**Targeting a given linear thermal expansion coefficient at 300 K within crystals of two elements**

To find a crystal with a linear thermal expansion coefficient at 300 K of 2.51 ×10⁻⁶/K within 0.50 ×10⁻⁶/K among 15 crystals of two elements, candidates are calculated one after another with PET-OMAD-S in UPET 0.3.1. Earlier calculations give the Debye temperature of each candidate, listed in the table below.

| candidate | structure | elastic Debye temperature (K) |
|---|---|---|
| SrGe2 | CdI2 type | 254.45 |
| Ti2Ag | I4/mmm | 283.72 |
| MgO | rock salt | 928.40 |
| NbW | CsCl type | 279.88 |
| Si7Ge | P-4m2 | 513.35 |
| TiRu | CsCl type | 471.05 |
| LaIr2 | cubic Laves | 238.34 |
| Au3Rh | Cu3Au type | 174.86 |
| CsCl | CsCl type | 163.01 |
| YRh | CsCl type | 244.30 |
| CoSi | P2_13 | 632.53 |
| Cu3Rh | Cu3Au type | 345.53 |
| Si3Sn | P3m1 | 366.98 |
| TaC | WC type | 446.27 |
| PdIr | P4/mmm | 370.12 |

Earlier results for crystals of two elements show that those with a higher Debye temperature mostly have a smaller linear thermal expansion coefficient at 300 K, and this guides the choice of candidates. Calculation starts with TiRu, whose linear thermal expansion coefficient at 300 K comes out at 7.78 ×10⁻⁶/K. With the result above the target, the search moves to a higher Debye temperature and takes Si7Ge (513.35 K), which gives 2.37 ×10⁻⁶/K. With this result the crystal sought is found, and no further candidates are examined.